Calculations with r2SCAN, performed in VASP, are used to determine the pressure at which Al12CuIr3 (Pmm2) attains a lattice parameter c of 7.1745 Å, within 0.0050 Å. Calculations can be carried out only at the following settings: 0, 2.5, 5 and 10 GPa.

At 0 GPa, the first run yields 7.1989 Å. At this stage the result was too high. It is known that pressure usually shortens the lattice parameters. Accordingly, the search moved to 2.5 GPa, where the calculated value was 7.1714 Å. This satisfies the tolerance. In total the search comprised two runs.